The work function of films that contain silicon and a search for a target value

The task is to find, among 13 films that contain silicon, a crystal whose work function is 5.043 eV to within 0.030 eV. I run PBE calculations in GPAW for one candidate after another.

The following table lists the mean nearest-neighbour distance for every candidate, as known from earlier calculations.

```
candidate       crystal structure                   film  mean nearest-neighbour distance (Å)
WSiN2(11-20)                 P3m1                  5.8 Å                                1.842
NiPtSiGe(110)                P4mm                  9.5 Å                                2.423
PtIrSiGe(010)              P2_1/m                  7.3 Å                                2.398
TaSiAs(100)                P4/nmm                  5.3 Å                                2.604
TiPtSi2(010)               Pmc2_1                  6.6 Å                                2.463
TaReSi4(100)                 C2/m                  7.9 Å                                2.539
Pt2SiGe(100)                 Pmma                  9.9 Å                                2.474
Zr2Si3Ge(001)                C2/m                 22.3 Å                                2.578
MoSi3C4(11-20)               P3m1                  4.7 Å                                1.843
Si2GeC(010)                    Cm                  5.2 Å                                2.007
BaY2Si3(100)                    –  8 Å, Y at the surface                                2.790
MoSiGe(110)                  I4mm                 11.6 Å                                2.584
NbV2Si6(001)                 C222                 12.9 Å                                2.504
```

Within films that contain silicon, the earlier data show that a larger mean nearest-neighbour distance usually means a smaller work function. This guides which crystal I look at next. My first calculation is for TaSiAs(100), and it gives 4.676 eV. The value falls short of the target, so I move to PtIrSiGe(010), whose mean nearest-neighbour distance of 2.398 Å is smaller. The calculation gives 4.749 eV. The result lies below the target. Next I take Si2GeC(010), with a smaller mean nearest-neighbour distance of 2.007 Å, and obtain 5.046 eV. That matches the target of 5.043 eV, and I stop after three runs.